At which share of Sn replaced by C does the lattice parameter a of Si3Sn5 (Cm) reach 15.86 Å, within 0.05 Å? r2SCAN calculations in VASP answer this. The available settings are 0, 5, 10 and 20 %, and no others.

At 10 %, the first result is 15.63 Å. The value is too low, and with only one run the direction is open, so a second run is made at 5 %. Result: 15.88 Å. That meets the target 15.86 Å within the tolerance. Search complete after two runs.